The aim was a lattice parameter a of 3.946 Å for In2TeC (R3m), within 0.007 Å, by adjusting the share of In replaced by Zn. All runs were PBEsol calculations in VASP. We can run at 0, 7.14, 12.5 and 25 %, but not at anything in between or beyond those.

The first run, at 12.5 %, gave 3.869 Å. Since the result is below the target and one run says nothing about the direction, I ran a second calculation at 0 %, which came to 3.947 Å. That falls within the tolerance, so no further runs were needed.